Using LAMMPS with rigid-ion Morse, we looked for the pressure at which Al2O3 (R-3c) attains a lattice parameter c of 12.9271 Å, accepting results within 0.0100 Å. Runs are available at 0, 5, 10 and 15 GPa and at no other settings.

Our first calculation was done at 0 GPa. It yields 13.0120 Å. The value so far is too high. Since pressure usually shortens the lattice parameters, the next run moved to 10 GPa, which gave 12.8575 Å. The linear estimate based on the last two runs is about 5.5 GPa. Running at 5 GPa, the nearest setting on offer, gives 12.9316 Å. That result lies within the tolerance, and no further runs were needed. The search took three runs in total.